I wanted to find the strain along [100] under uniaxial stress at which SiSn (Imm2) had a uniaxial stress of 1.8 GPa, to within 0.2 GPa, and ran PBEsol calculations in VASP 6.6.1 to find it. Runs were possible at -2, -1, +1 and +2 % and at no other settings.

The starting point was -2 %, and the run there gave -2.0 GPa. The result so far was too low, and more stretching needs more tensile stress. That pointed to -1 % as the next setting, which gave -1.0 GPa. A linear estimate from the previous two points gave about +1.8 %. I ran the nearest available setting, +2 %, which gave 1.8 GPa. With that run inside the tolerance, the search was complete after three runs.